We calculate the density of states near the Fermi level of 8 crystals that contain palladium one after another, with PBEsol in VASP, until one lands within 0.03 states/eV per atom of 0.47 states/eV per atom.

Each candidate already has a calculated volume per atom. The values are these:

```
candidate,volume per atom (Å³)
Pd3Sn2Sb2 (Cm),20.6
Ca2CdPd2 (Immm),22.1
ScCu2Pd (P4/mmm),14.4
Nd2PdO4 (I4/mmm),13.3
AuPd2Sn (P4/mmm),16.5
SrPd2GeAs (I4mm),19.4
Co3Pd (R-3m),11.6
AgPd (WC type),15.5
```

Earlier results on crystals that contain palladium guide the selection. Where the volume per atom is larger, the density of states near the Fermi level is mostly lower.

The first candidate is AuPd2Sn, with a density of states near the Fermi level of 0.63 states/eV per atom. The result exceeds the target. We move to a larger volume per atom and pick SrPd2GeAs (19.4 Å³), which gives 0.49 states/eV per atom. That is within the tolerance, so this crystal is the one sought. The search stops here.